A search over biaxial strain in the (0001) plane for the wanted volume per atom of Cs2O (R-3m)

The goal is a volume per atom of 33.39 Å³ for Cs2O (R-3m), within 0.08 Å³. We look for the biaxial strain in the (0001) plane that gives it. The runs use PBEsol in VASP. There are runs at -1.5, 0, +1.5 and +3 %. Those are the only settings we can use.

At 0 %, the first run gives 33.81 Å³.

The value came out too high. What we know is that stretching a crystal usually gives it more volume. So -1.5 % is the sensible next step. It gives 33.37 Å³. This meets the target 33.39 Å³ within the tolerance. No more runs are needed.